Target minimum direct gap of Ag2GeS3 (Cmc2_1): determination of the required biaxial strain in the (100) plane

For Ag2GeS3 (Cmc2_1), the biaxial strain in the (100) plane giving a minimum direct gap of 1.828 eV within 0.006 eV is located with G0W0@r2SCAN calculations in VASP. The crystal structures were relaxed with HSE06 before these calculations. Calculations can be carried out only at 0, +0.8, +1.6 and +2.4 %.

A first run is made at +0.8 %, giving 1.782 eV. This is too low, and the direction is not yet known, so a second run is made at +2.4 %. It gives 1.706 eV. A straight line through the last two runs reaches the target at about -0.17 %. The nearest available setting is 0 %, which gives 1.827 eV. With this, 1.828 eV is matched within the tolerance after three runs, and the search is closed.

A complete list of the runs, in chronological order, is given below.

```
strain (%)  minimum direct gap (eV)
0.8                           1.782
2.4                           1.706
0                             1.827
```